**Looking through crystals of space group P3m1 for a crystal with a given band gap**

Using VASP with G0W0@PBE, we go through 15 crystals of space group P3m1, one at a time, to find a band gap of 1.651 eV within 0.100 eV. All calculations start from structures relaxed earlier with PBE.

We already have the mean atomic mass for all candidates, as listed below.

<table>
<tr><th>candidate</th><th>mean atomic mass (u)</th></tr>
<tr><td>Si4GeC5</td><td>24.50</td></tr>
<tr><td>ZrHfSnO6</td><td>53.82</td></tr>
<tr><td>Ga2InN3</td><td>49.38</td></tr>
<tr><td>Cd2HgS3</td><td>86.93</td></tr>
<tr><td>AlB3N4</td><td>14.43</td></tr>
<tr><td>MgCdTeS</td><td>74.09</td></tr>
<tr><td>HfSi4C5</td><td>35.09</td></tr>
<tr><td>Al2B2AsPN2</td><td>26.19</td></tr>
<tr><td>ScAlIn2N4</td><td>44.70</td></tr>
<tr><td>Sc3AlGa2N6</td><td>32.11</td></tr>
<tr><td>SiGePb2C4</td><td>70.39</td></tr>
<tr><td>YAl4BN6</td><td>24.31</td></tr>
<tr><td>AlBAsN</td><td>31.68</td></tr>
<tr><td>Si2PbC3</td><td>49.90</td></tr>
<tr><td>Al3GaIn2N6</td><td>38.70</td></tr>
</table>

Earlier results give us a hint for crystals of space group P3m1. Those whose mean atomic mass is higher mostly have a band gap that is smaller, so we pick candidates with that in mind. We start with ZrHfSnO6, whose band gap comes out as 3.552 eV. With the result above the target, the next choice is Cd2HgS3, which has a higher mean atomic mass of 86.93 u. Its result is 0.737 eV. Drawing a straight line through the two latest results suggests a mean atomic mass of about 76.18 u. The closest remaining candidate is MgCdTeS (74.09 u), which gives 1.638 eV. With this result within the tolerance, we have found our crystal after three runs in total.